To find the pressure at which BaO (rock salt) had a lattice parameter a of 5.419 Å, within 0.008 Å, a series of rigid-ion Morse calculations was run in LAMMPS. Runs could be performed only at 0, 1.5, 3 and 6 GPa.

Starting at 0 GPa, the first result was 5.501 Å. The result up to this point had been too high. As pressure usually shortens the lattice parameters, 1.5 GPa lay on the side that should correct this, and it gave 5.456 Å. A straight line through the last two runs reached the target at about 2.7 GPa. The nearest available setting was 3 GPa, which gave 5.416 Å. This was within the tolerance, and the search ended there.